**Finding a match in density among crystals that contain selenium**

Here's a search through 13 crystals that contain selenium for a density of 7.5 g/cm³ (tolerance 0.2 g/cm³). Each density is a PET-MAD-S 1.6 calculation in UPET, done one candidate at a time. Known mean atomic mass for all candidates:

| candidate | mean atomic mass (u) |
|---|---|
| LiInSe2 (P3m1) | 70 |
| Mg3Hg2SeS4 (R3m) | 68 |
| MgZn3Te2Se2 (P3m1) | 79 |
| SeICl (R-3) | 80 |
| Mg3TeSeS (Imm2) | 52 |
| NbCu3Se2S2 (Cmm2) | 63 |
| Mg3Cd4Te6Se (R3m) | 98 |
| ZnHg4Se5 (R3m) | 126 |
| Mg2Cd2TeSe3 (Cm) | 80 |
| CdPbSe2 (R-3m) | 119 |
| CdGePbSe4 (I-4) | 101 |
| In2CdSe4 (Aem2) | 94 |
| Zn3Al3SbAs2Se3 (Cm) | 65 |

Earlier results for crystals that contain selenium show that a higher mean atomic mass mostly goes with a higher density, so that's a useful guide for picking the next candidate.

1. The first calculation is for Mg3Hg2SeS4. It gives 4.6 g/cm³.
2. That's below the target. Next is CdPbSe2, whose mean atomic mass is higher at 119 u, and it gives 7.6 g/cm³.

It's within the tolerance, so this is the one. Total: two runs.